We need the biaxial strain in the (0001) plane that brings the volume per atom of NbV2MoS6 (R3) to 16.27 Å³, within 0.01 Å³. Runs are made with PBEsol in GPAW. Results can be obtained only for 0, +0.5, +1 and +1.5 %.

At 0 %, the first calculation gives 16.06 Å³. The last result was too low. The next step follows because stretching a crystal usually gives it more volume. It is +0.5 %, which gives 16.13 Å³. A straight line through the last two runs reaches the target at about +1.50 %. The nearest available setting is +1.5 %. It gives 16.27 Å³. This falls within the tolerance, and the search is done.